# Finding a target effective hole mass among crystals of four elements

Target: an effective hole mass of 1.09 mₑ, tolerance 0.06 mₑ, among 10 crystals of four elements. The calculations use PBE+U in VASP and treat one candidate at a time. A prior relaxation with PBEsol supplies the structures used here. Earlier calculations supply the minimum direct gaps listed here for all candidates.

| candidate | structure | minimum direct gap (eV) |
|---|---|---|
| Zn2Pb2TeSe3 | Pm | 1.105 |
| HfTiPb2O6 | P4/mmm | 2.340 |
| CdSiH2O4 | Pm | 2.696 |
| NaScZn4N4 | P2/m | 1.392 |
| Sr3Ti2SnO9 | Cmmm | 3.113 |
| KYHf2O6 | I-42m | 4.260 |
| Ca3Ti2SnO9 | Cmmm | 3.287 |
| Li2NbSbO6 | R-3 | 3.282 |
| Li2NbBiO6 | R-3 | 1.775 |
| KYTi2O6 | I-42m | 2.655 |

Among crystals of four elements, earlier results show that a larger minimum direct gap mostly goes with a larger effective hole mass. This guides the choice.

We start with NaScZn4N4. Its effective hole mass comes out as 0.41 mₑ.

Since the value is too low, we choose KYTi2O6, whose minimum direct gap is larger at 2.655 eV. Its result is 1.13 mₑ.

This crystal is the one the search looks for, and the search ends after two runs.